# In search of the right pressure: the volume per atom of MgF2 (Pa-3)

My question here is simple: what pressure brings the volume per atom of MgF2 (Pa-3) to 9.87 Å³, give or take 0.07 Å³? To find out, I ran PBEsol calculations in SIESTA. I could only run the calculations at 0, 5, 10 and 20 GPa, so the answer has to come from those settings.

The first calculation, at 20 GPa, comes out at 8.93 Å³. So far the value was too low. It is well established that pressure lowers the volume per atom, so the next setting to try was 10 GPa, and it gave 9.49 Å³. Drawing a straight line through the last two results, I expect the target near 3.2 GPa. I ran the closest available setting, 5 GPa, and got 9.84 Å³. This is within the tolerance, so the search is over.